### Finding the pressure that gives LaNi3Pb2 (P6/mmm) a desired density

Suppose we need the density of LaNi3Pb2 (P6/mmm) to be 10.106 g/cm³, within 0.020 g/cm³. Calculations with PBE in VASP tell us which pressure achieves this. Calculations are available only at the following settings: 0, 1.5, 3 and 4.5 GPa.

The first run, at 3 GPa, gives 10.270 g/cm³. With the result too high, we can rely on a simple physical fact: pressure raises the density. The setting that this suggests next is 1.5 GPa, and it gives 10.109 g/cm³. With that, the target is met within the tolerance, and the search ends.